# Screening crystals that contain magnesium for their band gap

This section describes a search among 12 crystals that contain magnesium for a band gap of 3.04 eV, allowing 0.20 eV. Candidates are calculated one at a time with r2SCAN in VASP. The following table gives the mean nearest-neighbour distance for each candidate. All values come from earlier calculations.

\begin{tabular}{lrr}
\hline
candidate & structure & mean nearest-neighbour distance (Å) \\
\hline
Mg3Zn2CdTe6 & P31m & 2.71 \\
Mg3BeTe4 & P-43m & 2.61 \\
MgSiN2 & R3m & 1.78 \\
Mg2SnF6 & P-62m & 2.05 \\
LuYMg6 & P4/mmm & 3.25 \\
MgCuO2 & P-6m2 & 2.01 \\
Mg6WTeO12 & R-3 & 1.95 \\
MgSc2 & P6\_3/mmc & 3.04 \\
CaMgC2O6 & R-3 & 1.48 \\
Mg3Cd3As4 & P-43m & 2.69 \\
Mg2AgAu & Heusler & 2.84 \\
Mg2NCl & R-3m & 2.29 \\
\hline
\end{tabular}

The search is guided by a trend seen in earlier results for crystals that contain magnesium, namely that those with a larger mean nearest-neighbour distance mostly have a smaller band gap.

For CaMgC2O6, the first candidate, the calculation yields 5.79 eV.

To bring the value down, the next candidate is Mg2NCl, with a larger mean nearest-neighbour distance, namely 2.29 Å. Its result is 3.14 eV.

Since the result falls within the tolerance, the search ends with this crystal.